# A screen of crystals of space group Cmc2_1 for a chosen band gap

We sought, among 8 crystals of space group Cmc2_1, one with a band gap of 0.474 eV, within 0.100 eV. The band gap was calculated for one candidate at a time, using PBEsol in SIESTA 5.4.2. Prior to these calculations, all structures were relaxed with PBE. Already known for all candidates, the mean atomic mass is shown below.

```
candidate  mean atomic mass (u)
ScTaO4                    48.32
CdPb2As2                 135.33
WP2                       81.93
Ge2N2O                    37.85
LaTaO4                    63.98
Ag2GeS3                   64.09
TaAlO4                    45.32
Si2N2O                    20.04
```

Among crystals of space group Cmc2_1, a higher mean atomic mass has mostly gone with a smaller band gap in earlier results. The search was guided by this relation.

1. With LaTaO4 as the first candidate, the band gap is 3.270 eV.
2. With the value above the target, we turned to WP2, whose mean atomic mass is higher at 81.93 u, giving 0.000 eV.
3. With the value below the target, we turned to Ag2GeS3, whose mean atomic mass is lower at 64.09 u, giving 0.424 eV.

The search among crystals stopped here, with the sought crystal identified after three runs.